**The share of Cu replaced by Ag at which AlNiCu3 (Cm) reaches the lattice parameter b I was after**

My question here is simple: what share of Cu replaced by Ag brings the lattice parameter b of AlNiCu3 (Cm) to 2.6011 Å, give or take 0.0100 Å? To find out, I ran r2SCAN calculations in VASP. I could only run the calculations at 0, 33.3, 50, 83.3 and 100 %, so the answer has to come from those settings.

The first calculation, at 100 %, comes out at 2.8482 Å. At the edge of the available range, the first setting gives a value above the target. The search is thus restricted to one side. Setting 50 % is tried next and yields 2.7700 Å. Right direction, not far enough. The next run, at 33.3 %, gives 2.7214 Å. I moved the right way but fell short, so next came 0 %, which gives 2.6051 Å. That result lies within the tolerance, so four runs were all it took.